The task: find the share of Se replaced by S that gives ZnCd2TeSe2 (Cm) a volume per atom of 27.9 Å³, within 0.1 Å³. We use PBEsol in the unnamed code. The available runs use 0, 37.5, 62.5, 87.5 and 100 %, and nothing lies in between.

The search begins at 62.5 %, which gives 26.4 Å³. The result lies below the target, and one run leaves the direction open. We therefore calculate at 87.5 % and find 25.9 Å³. The direction is wrong, so we switch sides and calculate at 37.5 %. The result is 27.0 Å³. The last step goes the right way but not far enough, so we move on to 0 %. It gives 28.0 Å³. This meets the target of 27.9 Å³ within the tolerance, after four runs in total.